### Searching crystals of two elements for a target maximum zone-centre phonon frequency without LO shift

The goal is a maximum zone-centre phonon frequency without LO shift of 503.2 cm⁻¹, within 10.0 cm⁻¹, among 15 crystals of two elements. Each candidate is calculated in turn, using PET-OMat-S+D3(BJ) in UPET.

The table below lists the mean nearest-neighbour distance for each candidate, as known from earlier calculations.

| candidate | structure | mean nearest-neighbour distance (Å) |
|---|---|---|
| Fe2Si3 | P-4c2 | 2.20 |
| SiS2 | CdI2 type | 2.30 |
| AlSb | wurtzite | 2.66 |
| InAs | zinc blende | 2.65 |
| Bi2Se3 | R-3m | 2.90 |
| SnO | Pmn2_1 | 2.15 |
| BaSe3 | C2/m | 2.81 |
| InTe | P6_3/mmc | 2.82 |
| PI3 | P6_3 | 2.49 |
| CsBr | rock salt | 3.64 |
| GaSb | zinc blende | 2.65 |
| MgF2 | rutile | 1.99 |
| In2S3 | R-3m | 2.58 |
| In2Se3 | Cmc2_1 | 2.62 |
| SiSe2 | I-42d | 2.30 |

The choice is guided by earlier results for crystals of two elements: where the mean nearest-neighbour distance is larger, the maximum zone-centre phonon frequency without LO shift is mostly lower. Starting from SnO, the calculated maximum zone-centre phonon frequency without LO shift is 465.1 cm⁻¹. With the result too low, we turn to MgF2, which has a smaller mean nearest-neighbour distance (1.99 Å). Result: 507.4 cm⁻¹. This crystal is the one sought, so the search ends after two runs.